This section describes a search: at which pressure does the lattice parameter a of GaIn2Sb2As (P3m1) come to 4.3343 Å, within 0.0080 Å? The calculations were done with PBE, using VASP 6.6.1. Only the settings 0, 1.5, 3, 4.5 and 6 GPa can be computed, and the search is restricted to these values.

The search begins at 0 GPa, with a result of 4.4923 Å. The result so far is too high, and pressure usually shortens the lattice parameters. On that basis the search continues with 3 GPa, which returns 4.4002 Å. Following a straight line through the last two runs leads to roughly 5.1 GPa. The closest available setting, 4.5 GPa, yields 4.3626 Å. A linear estimate from the last two runs puts the target near 5.6 GPa. We run at 6 GPa, the closest setting available, and get 4.3289 Å. The result lies within the tolerance, which completes the search after four runs.